**Search among crystals that contain niobium for a chosen density**

We searched 12 crystals that contain niobium for one with a density of 7.2 g/cm³, to within 0.3 g/cm³. Candidates were calculated one after the other with LDA in VASP 6.6.1. We list below the mean atomic mass of all candidates, which is known beforehand.

```
candidate,mean atomic mass (u)
Nb2VSi5Ge (I4mm),50
TaNbMo2 (Pmmm),116
NbAlRu2 (P4/mmm),81
NbCo2 (cubic Laves),70
Nb2Se5 (Pmmn),83
Sr2HfNbO6 (I4/m),54
La2LuNbO7 (Ama2),60
TaNbAs2 (Imm2),106
TaNbN (P4/nmm),96
NbAlN2 (P-3m1),37
NbW (CsCl type),138
Li2TaNbO6 (C2/m),38
```

Earlier results for crystals that contain niobium show that those with a higher mean atomic mass mostly have a higher density. We use this to guide the choice of candidates.

Starting with Nb2VSi5Ge, we obtain a density of 5.9 g/cm³.

The result falls short of the target, which points to a crystal with a higher mean atomic mass. For NbCo2, with 70 u, the value is 9.8 g/cm³.

Too high a value calls for a lower mean atomic mass. The next candidate is Sr2HfNbO6, at 54 u, and it gives 7.0 g/cm³.

This crystal therefore meets the requirement, and no further candidates need to be calculated.